Which of 9 crystals of space group P-43m that contain nitrogen has a transverse speed of sound of 3.31 km/s, to within 0.20 km/s? Each candidate is calculated in turn with PET-OMAD-S in UPET. For reference, the table below lists the mean nearest-neighbour distance of every candidate from previous calculations.

| candidate | mean nearest-neighbour distance (Å) |
|---|---|
| Mg4TiN4 | 2.071 |
| B4As3N | 1.831 |
| B4AsN3 | 1.689 |
| Al4PN3 | 1.994 |
| Ga4SbN3 | 2.102 |
| AlB3N4 | 1.637 |
| Ga4As3N | 2.197 |
| GaB3N4 | 1.647 |
| Ga4PN3 | 2.032 |

In earlier results for crystals of space group P-43m that contain nitrogen, those with a larger mean nearest-neighbour distance have mostly had a lower transverse speed of sound. This trend, which holds for crystals of space group P-43m that contain nitrogen, is used to guide the choice.

1. Starting with Mg4TiN4, the result is 5.02 km/s.
2. The result exceeds the target, so a crystal with a larger mean nearest-neighbour distance is needed. Ga4As3N, with 2.197 Å, gives 2.87 km/s.
3. The value is below the target. The next candidate has a smaller mean nearest-neighbour distance: Ga4SbN3, at 2.102 Å, which gives 3.07 km/s.

Search closed after three runs. On the evidence gathered, the wanted mean nearest-neighbour distance should lie between 2.071 Å and 2.102 Å. None of the candidates not yet calculated falls in that window. Of those calculated, Ga4SbN3 came nearest, at 3.07 km/s.